It is to be found which of 9 crystals that contain silicon reaches an elastic constant C11 of 500 GPa to within 10 GPa. For this, PET-OMAD-S calculations in UPET 0.3.1 are run on one candidate at a time.

Earlier calculations provide the volume per atom of every candidate, as shown below.

| candidate | volume per atom (Å³) |
|---|---|
| SiS2 (P3_221) | 20.974 |
| ZnHgSiSe4 (I-4) | 24.098 |
| Si4GeCN8 (R3m) | 8.508 |
| TiSiC (I-4m2) | 11.456 |
| TaVSi2As2 (P4mm) | 14.958 |
| LaRu2Si2 (I4/mmm) | 17.380 |
| Zr3Si3N8 (P-6) | 13.491 |
| Si9Ge (I-4m2) | 20.266 |
| Ta2SiC (P4/mmm) | 13.796 |

Among crystals that contain silicon, a larger volume per atom has mostly been found together with a lower elastic constant C11 in earlier results. The choice of the next candidate is guided by this.

A first calculation was made for Zr3Si3N8, giving 140 GPa. The value is too low. The search moves to a smaller volume per atom. For Si4GeCN8, with 8.508 Å³, the result is 507 GPa. This is the crystal that was looked for, and no further candidates are examined. In total, two runs were required.